Tuning the lattice parameter a of BaMgBiCl (P4/nmm) by pressure

The aim is to find the pressure at which BaMgBiCl (P4/nmm) has a lattice parameter a of 5.6460 Å, to within 0.0090 Å. Calculations were carried out with MACE-MPA-0 in MACE 0.3.16. The available settings are limited to 0, 0.5, 1 and 1.5 GPa.

The first run, at 0 GPa, gives 5.7508 Å. So far the value is too high. It is known that pressure usually shortens the lattice parameters. The search therefore continues with 1 GPa, and the result is 5.6626 Å. The previous step approached the target without reaching it. A run further along, at 1.5 GPa, gives 5.6194 Å. The target of 5.6460 Å lies between the results for 1 GPa and 1.5 GPa, which are neighbouring settings, but neither result falls within the tolerance. The closer of the two is 1 GPa, with 5.6626 Å. Linear interpolation between the two results places the target at about 1.19 GPa.

The table below lists each run described above, in the sequence in which it was performed.

```
pressure (GPa)   a (Å)
0               5.7508
1               5.6626
1.5             5.6194
```